To find the biaxial strain in the (100) plane at which the minimum direct gap of Si2GeSn3N8 (Pm) comes to 1.02 eV (within 0.01 eV), I ran PBE calculations in GPAW 26.7.0. Settings other than -1, 0, +1 and +2 % could not be run, so only those values are covered.

The first run, at -1 %, gives 1.11 eV.

With the first run at the end of the range already too high, the search could only move one way. Running 0 % gave 1.08 eV.

From a linear estimate through the last two runs, the target should be near +2.0 %. The closest available setting, +2 %, gives 0.95 eV.

Based on a straight line through the previous two runs, about +0.9 % should do it. Running at +1 %, the nearest option, gives 1.02 eV.

Close enough: the result is within tolerance, and four runs were needed in total.